**Searching crystals that contain tantalum for a target effective electron mass**

We search 11 crystals that contain tantalum for one with an effective electron mass of 0.22 mₑ, within 0.02 mₑ, and calculate each candidate in turn with PBE in VASP. Earlier calculations give the band gap for every candidate, as the following table shows.

```
candidate,band gap (eV)
Cs3Ta2NbO9 (P-3m1),1.664
TaBiO4 (Cmmm),1.842
TaNbAs2O10 (Pmc2_1),2.743
ScTaSn2O6 (Pmm2),1.654
KLa2TaO6 (P4mm),2.069
Na3TaH6O7 (R3),4.286
LuTa2BiSe8 (Cm),0.518
TaPb2SbS6 (C2/m),0.360
Lu2TaPO8 (Cm),2.909
LuTa2AlSe8 (Cm),0.531
YTaPb2O6 (Pmm2),2.122
```

For crystals that contain tantalum, earlier results link a larger band gap to a larger effective electron mass in most cases, and we pick candidates accordingly.

1. We start with LuTa2AlSe8, which gives 0.63 mₑ.
2. Since the value is too high, we try TaPb2SbS6, which has a smaller band gap (0.360 eV). It gives 0.23 mₑ.

The search therefore ends with this crystal as the one we are looking for.